### Finding the share of Al replaced by Li that gives CaAl2 (cubic Laves) the wanted density

What we want is the share of Al replaced by Li at which CaAl2 (cubic Laves) has a density of 1.8 g/cm³, give or take 0.1 g/cm³. To find it, we run SevenNet-0 calculations in SevenNet. Our options for the calculation are 0, 25, 62.5, 87.5 and 100 %. Any answer has to be one of these.

We start at 87.5 % and get 1.2 g/cm³. Lower than we want. A single run can't show the direction, so we take 100 % next and get 1.1 g/cm³. Going that way made it worse, so we switch to 62.5 %, on the other side, and get 1.6 g/cm³. Still short of the target after that step, so the next run goes further, to 0 %. It gives 2.4 g/cm³. Somewhere between 0 % and 62.5 % the target must be crossed, so we take 25 % and get 2.1 g/cm³. Here the target, 1.8 g/cm³, is bracketed by 25 % and 62.5 %, and there is nothing available in between. Neither result is close enough. 62.5 % comes nearest, at 1.6 g/cm³. Interpolating linearly, the target would sit at roughly 48 %.

Putting it all together, this table has each run in sequence, first to last.

| share replaced (%) | density (g/cm³) |
|---|---|
| 87.5 | 1.2 |
| 100 | 1.1 |
| 62.5 | 1.6 |
| 0 | 2.4 |
| 25 | 2.1 |